Which of 15 crystals that contain scandium has an effective hole mass of 1.083 mₑ, within 0.030 mₑ? The effective hole mass is calculated for one candidate at a time, with PBE in SIESTA. Before these calculations, the structures had been relaxed with PBEsol.

Earlier calculations give the band gap of each candidate. The table lists these values.

| candidate | structure | band gap (eV) |
|---|---|---|
| Sc6Al3InN10 | Pm | 0.72 |
| YSc2GaN4 | Imm2 | 0.34 |
| YSc2AlN4 | I-4m2 | 0.37 |
| Sc8AlInN10 | P4/m | 0.59 |
| YScAl4N6 | Pm | 1.27 |
| Sc2AlGaN4 | P2/m | 0.95 |
| Sc3AlInN5 | I4mm | 0.33 |
| K2ScTlBr6 | Fm-3m | 2.76 |
| Sc2AlGaSb4 | P3m1 | 0.67 |
| ScAlGa2O6 | R3 | 3.69 |
| YSc2In2N5 | P1 | 1.44 |
| YScAl2O6 | R32 | 4.09 |
| LaSc4InN6 | C2/m | 0.87 |
| ScAlInN3 | I4mm | 0.84 |
| LaYSc2O6 | P4/mmm | 2.60 |

Earlier results for crystals that contain scandium show a trend. Those with a larger band gap mostly have a larger effective hole mass. We use this to guide the choice. The first candidate is ScAlGa2O6. Its effective hole mass comes out at 2.071 mₑ. Too high. A crystal with a smaller band gap is next. Sc2AlGaN4 has 0.95 eV and gives 0.419 mₑ. Since the value is too low, we move to a larger band gap. The candidate is K2ScTlBr6 (2.76 eV), which gives 0.585 mₑ. The search ends without a match. From the results so far and the search rule, the wanted crystal should have a band gap between 2.76 eV and 3.69 eV. No untried candidate lies in that range. The closest result was that of K2ScTlBr6, at 0.585 mₑ.